Using PBE+D4 in CP2K 2026.2, we searched for the biaxial strain in the (0001) plane that brings the minimum direct gap of Al2Se3 (R3) to 0.99 eV, with a tolerance of 0.01 eV. Our runs are restricted to 0, +0.75, +1.5 and +2.25 %, which means any answer must come from among these points.

A first run at 0 % yielded 1.17 eV. After the first run, made at an extreme of the range, came out too high, the direction of the search was fixed, and the following run at +1.5 % produced 1.05 eV. A straight line through the last two runs reaches the target at about +2.25 %. The nearest available setting is +2.25 %, and the run there gave 0.98 eV. That is close enough to the target of 0.99 eV, and no further runs were needed.